Question: what pressure gives Ti6GaSb (P-6m2) a change in volume per atom of −3.98 %, within 0.20 %? Runs at several settings with PET-OMat-S in UPET 0.3.1 answer it. The calculations are limited to 2.5, 5, 7.5 and 10 GPa, and no other settings are possible.

A first calculation at 2.5 GPa gives −2.14 %.

Next run: 7.5 GPa, which gives −5.55 %. It was chosen because the first run used a setting at one end of the range and gave too high a value, so all remaining candidates lie on one side.

Drawing a straight line through the last two points puts the target near 5.2 GPa. We run at 5 GPa, the closest setting, and get −3.88 %.

Since this lies within the tolerance, the setting is accepted and the search ends.